### Pressure required for a target lattice parameter a in TaNbV2Si4 (Pmmm)

The pressure at which the lattice parameter a of TaNbV2Si4 (Pmmm) reaches 3.35 Å, within 0.01 Å, is sought by calculations with WC in SIESTA 5.4.2. Runs are possible only at the following settings: 0, 4, 8 and 16 GPa.

The first run, at 0 GPa, gives 3.37 Å. Because pressure usually shortens the lattice parameters, and the value so far is too high, the search was moved to 8 GPa. A value of 3.33 Å was found.

From a straight line through the two most recent results, the target is expected near 4.0 GPa. At 4 GPa, the closest available setting, 3.35 Å is obtained. The target of 3.35 Å is thereby met within the tolerance. No further runs are needed.